At what thickness of a hydrogen-capped film with (110) faces does SiGe (zinc blende) attain an electron affinity of 2.94 eV, to within 0.03 eV? Calculations with PW91 in VASP 6.6.1 are used to answer this. Calculations are available only at the following settings: 3.9, 5.9, 7.9 and 9.8 Å.

The initial setting is 5.9 Å. This gives 3.25 eV.

This is above the target, and a single run does not show in which direction to move. A second run is therefore made at 9.8 Å, giving 3.48 eV.

The last step moved away from the target. The next run is therefore made on the other side, at 3.9 Å, and gives 2.93 eV.

With this result inside the tolerance, the search is complete after three runs.